### Matching a required elastic constant C44 within a set of crystals of four elements

Which of 12 crystals of four elements reaches an elastic constant C44 of 55.76 GPa within 2.00 GPa? I address this with SevenNet-0 calculations in SevenNet, one candidate after another. I start from the formation energy values of the candidates, known from earlier calculations and collected in the following table.

```
candidate          formation energy (eV/atom)
Mg2SiSnN4 (I-4)                       −0.7724
Ti2AlBiO6 (R3)                        −2.4222
Ti4CrFe2Cu (R3m)                      −0.2900
CoNiPtSi6 (P3m1)                      −0.4422
MgZnSi2O6 (R3)                        −2.4486
Zn4SiGeO8 (P3m1)                      −1.7105
Li2CdSnS4 (I-42m)                     −0.8659
Al4Bi2SbP (P3m1)                      −0.0874
Zn2AlGa3O8 (R-3m)                     −2.0155
Zn6TeSeS4 (P3m1)                      −0.7029
ZnAgSbO4 (I-4)                        −1.0251
BaZrO2F2 (R3m)                        −3.3544
```

Since earlier results for crystals of four elements mostly pair a higher formation energy with a lower elastic constant C44, I use the formation energy to pick which candidate to try.

I begin with ZnAgSbO4 and find an elastic constant C44 of 17.88 GPa.

The value lies below the target, so I select Ti2AlBiO6, with a lower formation energy of −2.4222 eV/atom. I find 41.32 GPa.

From a linear estimate based on the last two results, I expect the target near a formation energy of −3.2829 eV/atom. The nearest remaining candidate is BaZrO2F2, at −3.3544 eV/atom, which yields 54.84 GPa.

This crystal matches the target of 55.76 GPa within the tolerance, so it is the one I was looking for. The search took three runs.